Calculations with PBEsol in CP2K determine the band gap of 16 crystals of space group I-42m, one at a time, until one comes to 2.69 eV, within 0.10 eV. Below is the volume per atom of each candidate, taken from earlier calculations.

```
candidate	volume per atom (Å³)
KPb2BiO6	15.2
K3NbO8	15.1
MnAg2GeTe4	25.5
Cu2HgSnSe4	24.8
NaLaTi2O6	11.5
Rb2KTaO8	16.2
ZnCu2GeSe4	22.0
NaLaZr2O6	13.5
Rb3TaO8	16.8
NaLaHf2O6	13.0
In4SbAs3	30.4
ZrHf2SnO8	11.1
CoAg2SnS4	22.0
KHf2BiO6	13.3
Li2CoSnS4	20.6
Rb3NbS4	40.0
```

Among crystals of space group I-42m, a larger volume per atom has mostly gone with a smaller band gap in earlier results. The search uses this to pick the next candidate. The first candidate is KPb2BiO6, with a band gap of 0.66 eV. The result falls short of the target. ZrHf2SnO8, whose volume per atom is smaller at 11.1 Å³, follows and gives 3.54 eV. A straight line through the last two results puts the target at a volume per atom of about 12.3 Å³. NaLaHf2O6 comes nearest among those left, at 13.0 Å³, and gives 4.05 eV. Contrary to the rule, NaLaHf2O6 leads away from the target. The volume per atom alone does not decide the outcome, and the search continues. With the value too high, the next candidate is K3NbO8, with a larger volume per atom (15.1 Å³). It yields 2.74 eV. This crystal satisfies the target, and no further candidates are needed.